### Finding the pressure that sets the maximum zone-centre phonon frequency without LO shift of ZnAg2SnS4 (I-4)

This search finds the pressure for which the maximum zone-centre phonon frequency without LO shift of ZnAg2SnS4 (I-4) equals 347 cm⁻¹ within 3 cm⁻¹. Calculations: PET-OMAD-S, UPET. Calculations exist for 0, 2, 4 and 8 GPa and for no other settings.

Starting at 0 GPa yields 332 cm⁻¹. After a first run at the end of the range that came out too low, only one direction is left. 2 GPa gives 345 cm⁻¹. The value is close enough. The search ends after two runs.